Screening of crystals that contain oxygen by band gap

A crystal with a band gap of 2.592 eV (tolerance 0.100 eV) is sought among 12 crystals that contain oxygen. Each candidate is calculated in turn, using PBE in GPAW. The formation energy of each candidate, taken from earlier calculations, is listed below.

```
candidate	formation energy (eV/atom)
ZrSi2SnO8 (P1)	-2.4633
CaFe4HgO8 (R3m)	-1.2673
ZrHfPb2O6 (Amm2)	-2.4905
Ba2HgB2O6 (R-3m)	-2.2377
MoGePbO6 (P312)	-1.6485
BaSrTi2O6 (Cm)	-3.0930
HfTi2Pb3O9 (Pmm2)	-2.3509
Cu3PO4F3 (R3)	-1.3184
NaAgO (P4/mmm)	-0.7117
MgZn2CdO4 (P-42m)	-1.5868
MgHfTa2O8 (P2)	-2.9997
K2HgO2 (I4/mmm)	-1.0782
```

Among crystals that contain oxygen, earlier results indicate that a higher formation energy mostly goes with a smaller band gap. The choice of candidates was guided by this.

1. Starting with HfTi2Pb3O9, a band gap of 2.125 eV is obtained.
2. This is too low, so a crystal with a lower formation energy is taken next: ZrHfPb2O6, with -2.4905 eV/atom. It gives 2.650 eV.

This matches the target within the tolerance, and the search ends with this crystal.